The aim is to find the strain along [100] under uniaxial stress at which Sn2SeS3 (Imm2) has a band gap of 0.58 eV, within 0.02 eV. Each run is a vdW-DF calculation in SIESTA. The structures come from an earlier relaxation with r2SCAN. The search is limited to the settings -2.4, -1.2, 0, +1.2 and +2.4 %, since runs are possible there and nowhere else.

The search starts at +2.4 %. The result is 0.90 eV. The result of the first run, taken at an end of the available settings, is too high. This leaves the settings on one side only. With +1.2 %, the calculation gives 0.87 eV. The change was in the right direction but too small. Continuing to 0 % gives 0.80 eV. A straight line through the last two points crosses the target at about -3.8 %. Of the available settings, -2.4 % is nearest. It gives 0.59 eV. This result is close enough to the target, so no further run is needed.